Among 11 crystals of four elements, one is wanted with an elastic constant C11 of 229.63 GPa, give or take 10.00 GPa. The elastic constant C11 comes from MACE-MPA-0+D3(BJ) calculations in MACE, run for one candidate at a time. Earlier calculations already give the formation energy for every candidate, as listed here.

```
candidate,formation energy (eV/atom)
Al4As3PO16 (I-4),-2.31
Mg4HfSiO8 (F-43m),-3.07
BaNaIn3P4 (P-43m),-0.20
AlGaCu2O4 (P-3m1),-1.85
BaSr2Hf3O9 (P4/mmm),-3.62
LiLaSn2O6 (Fm-3m),-2.22
ScAlBi2O6 (R3),-2.46
AlGaIn3As5 (R3m),-0.23
Ba2TiPbO6 (P4/mmm),-2.60
TiPbTeO2 (P4/mmm),-1.31
Hf2AlPt2Sb (I-42d),-0.94
```

In earlier results for crystals of four elements, the ones with a higher formation energy mostly had a lower elastic constant C11. This serves as a guide for the search.

The search starts with AlGaCu2O4, which gives 248.22 GPa.

To bring the value down, a crystal with a higher formation energy is needed. Hf2AlPt2Sb, with a formation energy of −0.94 eV/atom, gives 231.80 GPa.

The result falls within the tolerance, so this crystal is the answer and no more candidates need checking.